In this example we wanted to know at which pressure the lattice parameter b of ZrPtS4 (P2/c) reached 6.78 Å, within 0.01 Å. We answered this with PBE+D3(BJ) calculations in the unnamed code. We could only run calculations at 0, 1, 2 and 4 GPa, so we limited the search to these settings.

The first run, at 1 GPa, gave 6.85 Å.

We were too high at this stage. Since pressure usually shortens the lattice parameters, we moved to 4 GPa, on the side that should correct this. That run gave 6.78 Å.

The value lay within the tolerance, and the search was complete after two runs.